### Tuning the strain normal to the plane of NbAl10W (P312) by biaxial strain in the (0001) plane

The aim was to find the biaxial strain in the (0001) plane at which the strain normal to the plane of NbAl10W (P312) came to -0.4 %, within 0.1 %. The runs used MACE-MPA-0 in MACE 0.3.16. Only a fixed set of settings was available for the simulations: -1.5, -0.75, +0.75 and +1.5 %.

The first run, at +1.5 %, gave -0.9 %. With the current value too low, the search drew on a basic fact: a crystal that is stretched in a plane usually gets thinner across it. Following it, the next run was made at -0.75 % and gave 0.5 %. The last two runs, joined by a straight line, pointed to roughly +0.70 %. At +0.75 %, the closest setting on offer, the result was -0.4 %. This matched -0.4 % closely enough, and the search was complete.